## Screening crystals that contain molybdenum for a target minimum direct gap

To find a crystal among 9 crystals that contain molybdenum whose minimum direct gap equals 0.923 eV within 0.020 eV, we calculated the minimum direct gap candidate by candidate using LDA in Quantum ESPRESSO. The geometries underlying these results were relaxed with rVV10 in a preceding step.

The known values of the mean atomic mass for the candidates are collected in the following table.

| candidate | structure | mean atomic mass (u) |
|---|---|---|
| WMoSeS3 | P3m1 | 76 |
| MoS2 | P6_3/mmc | 53 |
| WMo3Te8 | P-6m2 | 124 |
| MoTe2 | P6_3/mmc | 117 |
| WMo3S8 | P-6m2 | 61 |
| MoTe2 | R3m | 117 |
| MoSe2 | P6_3/mmc | 85 |
| WMoTe2S2 | P3m1 | 100 |
| WMo3Se8 | P-6m2 | 92 |

Among crystals that contain molybdenum, earlier results indicate that a higher mean atomic mass is mostly accompanied by a smaller minimum direct gap. This relation was used to select the next candidate.

For the first candidate, WMo3S8, we obtain a minimum direct gap of 1.411 eV.

The value exceeds the target, and we therefore selected MoTe2 (P6_3/mmc), whose mean atomic mass of 117 u is higher. Its calculation gives 0.922 eV.

Its value matches the target of 0.923 eV within the tolerance, so this is the crystal that was sought.